At what strain along [1-100] under uniaxial stress does the density of ZrSn3Se8 (P-3m1) come to 5.84 g/cm³? A result within 0.01 g/cm³ is accepted, and each run is made with PBE+D3(BJ) in VASP 6.6.1. It is assumed that runs are possible at -1.5, 0, +1.5 and +3 % and at no other settings.

The first run, at 0 %, gives 5.89 g/cm³. The next setting is fixed by the observation that stretching a crystal usually lowers its density. As the present value is too high, the run is made at +3 %. It gives 5.84 g/cm³. The required value, 5.84 g/cm³, is reproduced within the tolerance, and the search is concluded.